**Finding the share of N replaced by As that gives BN (zinc blende) the wanted volume per atom**

This section looks for the share of N replaced by As that brings the volume per atom of BN (zinc blende) to 12.79 Å³ within 0.40 Å³. Each run is a GFN1-xTB calculation in tblite 0.8.0. Calculations are limited to this set: 0, 25, 50, 75 and 100 %.

At 75 %, our first calculation gives 11.26 Å³. The value is below the target, but from a single run we cannot tell the direction. A second run at 100 % gives 13.05 Å³. This value is close enough to the target, and we stop after two runs. Between the runs, an interpolation puts exactly 12.79 Å³ at roughly 96.4 %.